Locating the pressure at which CaLiAlAg (F-43m) reaches a set change in volume per atom

Find the pressure for which the change in volume per atom of CaLiAlAg (F-43m) is -4.608 %, to within 0.500 %. The change in volume per atom comes from PBEsol calculations in VASP. The available settings are 2.5, 5, 7.5 and 10 GPa. There are no runs at any other setting.

The first run is at 5 GPa and gives -8.419 %. 7.5 GPa next, since the result is too low and a single run shows no direction. It gives -11.529 %. Draw a straight line through the last two points: it hits the target near 1.9 GPa. We take 2.5 GPa, the closest setting, and get -4.681 %. Inside the tolerance. The search finishes after three runs.

The table lists every run described above, in the order in which they were made.

| pressure (GPa) | change in volume (%) |
|---|---|
| 5 | -8.419 |
| 7.5 | -11.529 |
| 2.5 | -4.681 |